Matching a target shear modulus within crystals of space group P2/m

Which of 13 crystals of space group P2/m comes to a shear modulus of 6.24 GPa, give or take 0.90 GPa? To find out, PBE+D3(BJ) calculations in VASP are run for one candidate at a time. The table below lists the mean nearest-neighbour distance for each candidate, taken from earlier calculations.

| candidate | mean nearest-neighbour distance (Å) |
|---|---|
| ZrPtS4 | 2.45 |
| ScAgI4 | 2.90 |
| ZnCdCl4 | 2.51 |
| HfNbS4 | 2.48 |
| HfPtS4 | 2.44 |
| ZrHf2TiS8 | 2.49 |
| TiPtS4 | 2.41 |
| SnPbI4 | 3.20 |
| Bi4Se3S3 | 2.81 |
| Sb2TeSeS | 2.80 |
| ScAgCl4 | 2.52 |
| PtSnS4 | 2.43 |
| MnPbI2Cl2 | 2.74 |

Within crystals of space group P2/m, previous results suggest that a larger mean nearest-neighbour distance usually comes with a lower shear modulus, so the mean nearest-neighbour distance serves as a guide.

The crystal HfPtS4 comes first, and its shear modulus turns out to be 25.67 GPa. As the result is too high, the search moves to a larger mean nearest-neighbour distance and takes ScAgI4 (2.90 Å), which comes out at 7.88 GPa. That is too high, so a crystal with a larger mean nearest-neighbour distance is chosen next: SnPbI4, whose mean nearest-neighbour distance is 3.20 Å. It gives 7.13 GPa. The result lies within the allowed deviation from the target, and this crystal ends the search.